Wanted is the biaxial strain in the (0001) plane at which the band gap of WS2 (P6_3/mmc) comes to 0.552 eV, give or take 0.020 eV. The answer comes from calculations with PBE in CP2K. The geometries come from an earlier relaxation with PBE+D3(BJ). The available settings are limited to 0, +1.2, +2.4 and +3.6 %.

The search begins at 0 %, which gives 0.882 eV.
The first run used a setting at one end of the range. Its value was too high. Only settings on one side remain. The next run uses +1.2 %. It gives 0.873 eV.
The value moved the right way but is still short of the target. Going on to +2.4 % gives 0.762 eV.
By a straight line through the last two results, the target lies at about +4.7 %. The nearest setting available is +3.6 %. There the result is 0.550 eV.
At +3.6 %, the value of 0.550 eV meets the target of 0.552 eV.